The runs below seek the share of Ge replaced by C at which Si3Ge (R-3) has a lattice parameter a of 8.773 Å, within 0.070 Å. All of them were carried out with PBE in GPAW 26.7.0. Because runs are possible only at 0, 25, 50, 75 and 100 %, any setting outside this list lies beyond what the data set can address.

Starting at 0 %, the value obtained is 9.571 Å. The search began at one end of the settings, where the result turned out too high. Only one direction was left open after that, and the following run, at 50 %, gave 8.927 Å.

The last step went in the right direction but not far enough, so the next run is made further on, at 100 %, and gives 8.250 Å. Since the target falls between the values obtained at 50 % and 100 %, a run is made at 75 %, which lies between those settings. It gives 8.577 Å. Between the neighbouring settings 50 % and 75 % the result passes the target of 8.773 Å, but neither of them lands within the tolerance, and no setting satisfies the search. The nearest result belongs to 50 %, with 8.927 Å. Interpolating linearly between the two gives an estimate of about 61 %.